**Finding the thickness of a film with (001) faces at which Li2TiF6 (P4_2/mnm) reaches a target minimum direct gap**

For Li2TiF6 (P4_2/mnm), which thickness of a film with (001) faces brings the minimum direct gap to 5.36 eV? We accept a result within 0.01 eV. Calculations are done with r2SCAN, using the unnamed plane-wave code. The setting is limited to a fixed set. It can take 4.5, 9.1, 13.6 and 18.1 Å, and nothing in between.

Starting at 13.6 Å gives 5.17 eV.

The result lies below the target. To see which way to move, we run at 9.1 Å. The value there is 5.24 eV.

The last step went the right way, but not far enough. So we go further, to 4.5 Å. This gives 5.36 eV.

This is within the tolerance. The search ends after three runs.